**A search among crystals that contain aluminium for a chosen band gap**

Which of 12 crystals that contain aluminium has a band gap of 3.89 eV, within 0.10 eV? The band gap is calculated for one candidate at a time, with PBE in VASP.

Each candidate has a known mean nearest-neighbour distance. These values come from earlier calculations and are listed below.

| candidate | structure | mean nearest-neighbour distance (Å) |
|---|---|---|
| ScAlN2 | P-3m1 | 2.14 |
| YSc2AlN4 | C2/m | 2.21 |
| Al2In2BP5 | Cm | 2.27 |
| MnAl4Au | I422 | 2.63 |
| TiAlGa2P4 | Pm | 2.39 |
| Al3Pt | P2/m | 2.56 |
| Al3BiO6 | R3 | 1.94 |
| ScAl2N3 | I-4m2 | 1.96 |
| Al2GaInSb4 | Pmm2 | 2.71 |
| AlGa4Sb4As | Cm | 2.62 |
| YScAlInO6 | R3 | 2.03 |
| AlAsO4 | P3_221 | 1.72 |

Earlier results for crystals that contain aluminium show a trend. Those with a larger mean nearest-neighbour distance mostly have a smaller band gap. This guides the choice. First up: Al3BiO6, with a band gap of 2.72 eV. Too low. We move to a smaller mean nearest-neighbour distance and pick AlAsO4 (1.72 Å). The result is 3.87 eV. That is close enough to 3.89 eV. The search ends after two runs.